It is to be found which of 9 vanadium-doped crystals that contain cobalt reaches a change in volume per atom of -0.52 % to within 0.07 %. For this, PBEsol calculations in VASP are run on one candidate at a time. For each candidate, the distance to the site's neighbours has been determined in earlier calculations. These values are collected in the table below.

| candidate | crystal structure | defect | mean distance to neighbours (Å) |
|---|---|---|---|
| Co3Mo | P6_3/mmc | V-doped, cell of 24 atoms | 2.49 |
| Ti3CoCuRu | P4mm | V-doped, cell of 24 atoms | 2.74 |
| FeCo2Si | Heusler | V-doped, cell of 32 atoms | 2.42 |
| NbCo2 | cubic Laves | V-doped, cell of 24 atoms | 2.74 |
| Li2NbCo3O8 | P6_3mc | V-doped, cell of 28 atoms | 1.95 |
| Ti2MnCo | Heusler | V-doped, cell of 32 atoms | 2.50 |
| TaCo4Mo | F-43m | V-doped, cell of 24 atoms | 2.71 |
| TaCo3Ni3Mo | Amm2 | V-doped, cell of 32 atoms | 2.50 |
| TiCo2 | cubic Laves | V-doped, cell of 24 atoms | 2.71 |

For vanadium-doped crystals that contain cobalt, it is known from earlier results that a larger distance to the site's neighbours mostly goes with a smaller change in volume per atom. Candidates are chosen with this in mind.

A first calculation was made for V-doped TaCo4Mo, giving -1.14 %.

To bring the result up, a candidate with a smaller distance to the site's neighbours is needed. The next calculation is for V-doped Ti2MnCo, with a distance to the site's neighbours of 2.50 Å, and gives -0.54 %.

With this result, the crystal sought is identified, and the search is stopped.